The aim is to find which of 13 point defects in crystals that contain nitrogen has a change in volume per atom of 2.532 %, within 0.400 %, calculating one candidate at a time with LDA in Quantum ESPRESSO 7.5.

Earlier calculations already provide distance to the site's neighbours for all candidates, summarised in this table.

| candidate | crystal structure | defect | mean distance to neighbours (Å) |
|---|---|---|---|
| ScAlN2 | R-3m | Hf-doped, +2% biaxial strain in the (0001) plane, cell of 32 atoms | 2.181 |
| MoN | WC type | 25% W | 2.148 |
| GaInN2 | P3m1 | Si-doped, +0.75% biaxial strain in the (0001) plane, cell of 36 atoms | 2.340 |
| Sc3InN4 | Cmmm | Sn-doped, cell of 32 atoms | 2.219 |
| YN | rock salt | 12.5% Sr | 2.513 |
| Ti4CN3 | Pmmm | 16.7% Cl | 2.363 |
| ZrHfTiN3 | P3m1 | 16.7% F | 2.503 |
| ZrHfCN | R3m | P-doped, cell of 28 atoms | 2.434 |
| Si3N4 | P31c | C-doped, cell of 28 atoms | 1.802 |
| Hf3CN2 | P6_322 | 25% Se | 2.501 |
| Nb4CN3 | Cmm2 | Se-doped, cell of 32 atoms | 2.385 |
| AlGaIn4N6 | P3m1 | 25% Sn | 2.145 |
| TaWN2 | P-6m2 | 25% O | 2.427 |

Earlier results for point defects in crystals that contain nitrogen show that those with a larger distance to the site's neighbours mostly have a larger change in volume per atom. This guides the choice among the candidates. A first calculation on Hf3CN2 with 25% Se yields 10.226 %. Too high. Next is AlGaIn4N6 with 25% Sn, whose distance to the site's neighbours of 2.145 Å is smaller, with a result of 1.572 %. Joining the last two results by a straight line gives a distance to the site's neighbours of about 2.184 Å. Hf-doped ScAlN2, with 2.181 Å, is nearest among those left and yields 0.325 %. Against the rule of thumb, Hf-doped ScAlN2 lands further from the target, which shows that distance to the site's neighbours alone does not decide. The search continues. Since the result is too low, Si-doped GaInN2 is chosen next for its larger distance to the site's neighbours of 2.340 Å, and it gives 2.717 %. With this result the crystal that was looked for has been found.